The pressure at which RbCl (rock salt) reaches a chosen change in volume per atom

The change in volume per atom of RbCl (rock salt) depends on the pressure, and the task is to find the setting at which it equals -13.436 % within 0.600 %. All calculations use PBE in CP2K. The calculations are possible at the settings 1.5, 3, 4.5 and 6 GPa and at no others.

The first calculation, at 6 GPa, gives -20.881 %. With the first run at an extreme setting and its value too low, all remaining choices lay on one side. Of these, 3 GPa was taken next. Its result was -13.577 %. This is close enough to the target to end the search, which took two runs in total.